# Picking one crystal from crystals that contain indium by its bulk modulus

Goal: find which of 15 crystals that contain indium has a bulk modulus of 43.0 GPa, within 5.0 GPa. The bulk modulus is calculated for one candidate at a time with PET-MAD-S 1.6 in UPET 0.3.1.

Earlier calculations give the mean nearest-neighbour distance of every candidate:

| candidate | structure | mean nearest-neighbour distance (Å) |
|---|---|---|
| In8Sb3As2P3 | P3m1 | 2.640 |
| GaIn3Sb2As2 | Pmm2 | 2.625 |
| In4Au3P7 | R3m | 2.462 |
| AlIn2AsP2 | P3m1 | 2.478 |
| AlInP2 | Cm | 2.417 |
| Y2InN3 | Immm | 2.386 |
| Ga2InP3 | I-4m2 | 2.402 |
| Ga2InAs3 | P3m1 | 2.482 |
| Y3InP4 | Pm-3m | 2.833 |
| In8CuAu | C222 | 2.748 |
| Al2InAsP2 | P3m1 | 2.425 |
| InSbAsP | Pmm2 | 2.641 |
| Ga2In4Sb3As3 | Cm | 2.614 |
| LaIn2Sn | P4/mmm | 3.323 |
| AlGa3In2N6 | P31m | 1.950 |

Among crystals that contain indium, a larger mean nearest-neighbour distance has mostly gone with a lower bulk modulus in earlier results, so that guides which candidate to try.

The search begins with In8Sb3As2P3, whose bulk modulus is 53.3 GPa. Since the value is too high, In8CuAu is tried next for its larger mean nearest-neighbour distance of 2.748 Å. It gives 53.0 GPa. That is too high, so the next candidate should have a larger mean nearest-neighbour distance: Y3InP4, with 2.833 Å, which gives 77.5 GPa. Contrary to the rule of thumb, Y3InP4 moved away from the target, so the mean nearest-neighbour distance is not all that matters. The search continues. Since the value is too high, LaIn2Sn is tried next for its larger mean nearest-neighbour distance of 3.323 Å. It gives 42.3 GPa. The search ends here, with this crystal as the answer.